The question here is which biaxial strain in the (001) plane gives NiAg2GeO4 (Pmm2) a density of 7.22 g/cm³, within 0.01 g/cm³. It is answered by a series of PBEsol calculations in VASP. Calculations are available only at the settings -2, -1, 0, +1 and +2 %.

A first calculation at 0 % gives a value of 7.30 g/cm³.

At this stage the value was too high. It is known that stretching a crystal usually lowers its density. The search therefore turned to +2 %, and the result was 7.22 g/cm³.

This is close enough to the target of 7.22 g/cm³, and the search stops.